Calculations with PBEsol in VASP 6.6.1 are used to determine the biaxial strain in the (100) plane at which Zn5Cd5Te8S2 (Cm) reaches a minimum direct gap of 0.264 eV, allowing a deviation of 0.008 eV. Calculations are available only at -1, 0, +1 and +2 %, so the answer can be given only in terms of these settings.

The first setting tried is +1 %, which gives 0.315 eV. This is too high, and a single run does not show in which direction the setting should move, so a second run is made at −1 %, giving 0.210 eV. A straight line through the last two runs reaches the target at about 0.0 %. The nearest available setting is 0 %, which gives 0.264 eV. No further calculation is required, as this result already lies within the tolerance.